The question addressed here is which of 13 crystals of three elements has a mean nearest-neighbour distance of 2.67 Å, within 0.03 Å. The mean nearest-neighbour distance is calculated with PET-OMat-S+D3(BJ) in UPET for one candidate at a time. Already known for each candidate is the mean atomic mass, which the following table lists.

| candidate | mean atomic mass (u) |
|---|---|
| MgGeO3 (R-3) | 29.0 |
| BiSbSe2 (P3m1) | 122.2 |
| CaMg2Se3 (P-3m1) | 54.3 |
| In2TeSe (R3m) | 109.1 |
| CsScCl4 (P4_2/nmc) | 53.3 |
| ZrHf2S6 (R-3) | 71.2 |
| Mg3ZnO4 (Pmmm) | 25.3 |
| Ga3In2Sb5 (I-4m2) | 104.8 |
| ScAlCl6 (R3) | 35.6 |
| TiSiC2 (R3m) | 25.0 |
| GaAlSb2 (P-4m2) | 85.1 |
| TaVO4 (R-3m) | 49.3 |
| In4SbAs3 (P3m1) | 100.7 |

For crystals of three elements, earlier results indicate that a higher mean atomic mass mostly comes with a larger mean nearest-neighbour distance. This relation is used to direct the search.

The search opens with ZrHf2S6, for which the mean nearest-neighbour distance comes to 2.54 Å.

With the value too low, the next choice is GaAlSb2, which has a higher mean atomic mass of 85.1 u and gives 2.66 Å.

This time the result, 2.66 Å for GaAlSb2, meets the target, and two runs were needed in all.